The task is to find the biaxial strain in the (001) plane at which the volume per atom of Ti3NbO8 (C2/m) reaches 10.51 Å³, within 0.02 Å³. This is determined by calculations with PBEsol in VASP. Settings other than -2.4, -1.2, 0, +1.2 and +2.4 % cannot be run.

At 0 %, the calculated value is 10.71 Å³. The current result is too high. Since stretching a crystal usually gives it more volume, the next run uses -2.4 %, on the side this indicates. It gives 10.50 Å³. The deviation from the target is within the tolerance, which ends the search.